Using PBEsol in VASP 6.6.1, I calculate the bulk modulus of 9 crystals that contain lanthanum one at a time until one gives 178.12 GPa within 6.00 GPa.

The volume per atom of each candidate is known from earlier calculations and is listed below.

| candidate | volume per atom (Å³) |
|---|---|
| KLaHfO4 (P4/nmm) | 15.4 |
| LaB6 (Pm-3m) | 10.1 |
| K3La2YTe6 (C2/m) | 36.6 |
| LaYB4C4 (P4/m) | 10.7 |
| La4P3Se (Pm-3m) | 26.8 |
| La3InN (Pm-3m) | 26.0 |
| La4P3S (Pm-3m) | 26.1 |
| La4P3Te (Pm-3m) | 28.2 |
| LiLa (P4/mmm) | 27.8 |

In earlier results for crystals that contain lanthanum, the bulk modulus mostly falls as the volume per atom rises, so a larger volume per atom points to a lower bulk modulus. I picked candidates on that basis.

1. I start with K3La2YTe6, whose bulk modulus comes out at 27.78 GPa.
2. The last result falls short, so I turn to LaYB4C4, whose volume per atom of 10.7 Å³ is smaller. This gives 177.50 GPa.

With this result, the search is complete. This is the crystal I was after.